Density of LiMnAsO4 (Pnma) as a function of share of Mn replaced by Fe

The task: find the share of Mn replaced by Fe at which the density of LiMnAsO4 (Pnma) comes to 4.169 g/cm³, within 0.009 g/cm³. The runs use PBE in the unnamed code. Only a limited set of settings is available. It consists of 0, 25, 50, 75 and 100 %.

The first run, at 25 %, gives 4.024 g/cm³. Below target. To learn which way to move, a second run is made at 50 %. It gives 4.068 g/cm³. The change helped, but the target is not reached yet. Next is 75 %, further along. It gives 4.117 g/cm³. Right direction, too short a step. We go on to 100 % and get 4.165 g/cm³. The result matches 4.169 g/cm³ within the tolerance. We stop here.